# Locating the biaxial strain in the (10-10) plane at which In4As3N (R3m) reaches a target density

This section determines the biaxial strain in the (10-10) plane that gives In4As3N (R3m) a density of 6.17 g/cm³, within 0.01 g/cm³, from LDA calculations in the unnamed code. The available settings are limited to -2.4, -1.2, 0, +1.2 and +2.4 %.

Our starting point is +1.2 %, with a result of 5.96 g/cm³. The current value is too low. Since stretching a crystal usually lowers its density, the next run uses 0 % and gives 6.03 g/cm³. A linear estimate from the last two runs places the target near −2.4 %. We run the closest available setting, −2.4 %, and obtain 6.17 g/cm³. We reach the target at −2.4 % with 6.17 g/cm³, using three runs altogether.